Which of these 10 crystals of space group R-3 has an elastic constant C12 of 95.8 GPa, give or take 3.0 GPa? We work through them one by one with MACE-MPA-0 runs in MACE.

Each candidate's formation energy is known from previous calculations and listed below.

| candidate | formation energy (eV/atom) |
|---|---|
| Li16Nb2P8O | -0.8296 |
| LaCd2SbO6 | -1.9695 |
| Mn5CuSe6 | -0.3737 |
| Cr3FeS8 | -0.4584 |
| MgHfO3 | -3.3334 |
| MgGeSe3 | -0.4726 |
| La2GaInO6 | -2.7268 |
| InAgGe2O6 | -1.4437 |
| Ca2LaRuO6 | -2.5231 |
| PdPt3Se8 | -0.2361 |

Earlier results for crystals of space group R-3 show that those with a higher formation energy mostly have a lower elastic constant C12, which helps pick the next candidate.

1. First candidate: Cr3FeS8, with an elastic constant C12 of 29.4 GPa.
2. Below target. Next is Ca2LaRuO6, with a lower formation energy (-2.5231 eV/atom). Result: 97.5 GPa.

This one fits 95.8 GPa within the tolerance, so the search ends here after two runs.